Among 14 crystals of space group Pm, one with a band gap of 0.29 eV is wanted, to within 0.05 eV. The band gap is obtained for each candidate in turn with r2SCAN+D4, using VASP. Each structure had first been relaxed with PBE+D3(BJ). Known values of mean atomic mass for the candidates are as follows.

| candidate | mean atomic mass (u) |
|---|---|
| InBi2SbTe4S2 | 122.91 |
| Al3GaIn4Se4S4 | 65.88 |
| Bi2Sb2Te2Se3S | 118.57 |
| Sb4Te5S | 115.71 |
| Bi4Te3Se2S | 140.87 |
| Bi2Sb2Se5S | 108.84 |
| Bi2Sb6Te6Se5S | 117.05 |
| Bi2Sb2Te5S | 133.15 |
| Sb4Te3Se3 | 110.68 |
| AlGaIn2Se2S2 | 68.55 |
| BiSb3Te6 | 133.99 |
| Bi2Sb2Te3Se3 | 128.12 |
| GaInSeS | 73.89 |
| NaSbBr2Cl2 | 62.58 |

Earlier results for crystals of space group Pm show that those with a higher mean atomic mass mostly have a smaller band gap. This trend, which holds for crystals of space group Pm, guides the choice of candidates. Beginning with GaInSeS, the result is 1.12 eV. Too high, so the search moves to a higher mean atomic mass. Sb4Te5S, at 115.71 u, yields 0.16 eV. A linear estimate based on the last two results puts the required mean atomic mass at about 110.05 u. The nearest candidate left is Sb4Te3Se3, with 110.68 u, and the calculation gives 0.25 eV. This is the crystal sought, as its value is close enough to 0.29 eV.